## Finding the biaxial strain in the (0001) plane that gives Al3As2P (P3m1) the wanted density

We want to know at what biaxial strain in the (0001) plane the density of Al3As2P (P3m1) comes to 3.36 g/cm³, give or take 0.01 g/cm³. To find out, we run PBE+D3(BJ) in GPAW. The available settings are -2.4, -1.2, 0, +1.2 and +2.4 %. Nothing in between can be computed.

Our starting point is 0 %, with a result of 3.30 g/cm³.

It helps to remember that stretching a crystal usually lowers its density. Our value is too low, so -1.2 % is the next setting on the right side, and it gives 3.36 g/cm³. That is close enough to 3.36 g/cm³, and the search ends after two runs.